This section concerns the strain along [001] under uniaxial stress needed for the mean nearest-neighbour distance of FeCoNi2 (Pmm2) to reach 2.4940 Å, within a tolerance of 0.0009 Å. I ran MACE-MPA-0 calculations in MACE at successive settings. Calculations can be carried out only at the following settings: -1, -0.5, 0, +0.5 and +1 %.

I started the search at 0 %, which gave 2.4896 Å. Given that stretching a crystal usually moves its atoms apart, and that the value so far was too low, the appropriate next setting was +0.5 %. At this setting I found 2.4937 Å. This lies within the tolerance around the target of 2.4940 Å, so I ended the search after two runs.